At what biaxial strain in the (001) plane does the band gap of Ta2O5 (C2/c) reach 3.726 eV, to within 0.004 eV? Calculations with r2SCAN in the unnamed plane-wave code answer the question. Only certain settings are open to the calculations here, namely -1.5, -1, -0.5 and 0 %.

The first run, at -0.5 %, gives 3.697 eV.

The value falls short of the target. With only one point, the direction is not yet clear, so we try -1 % next, which yields 3.724 eV. The result is within the tolerance, so the search finishes after two runs.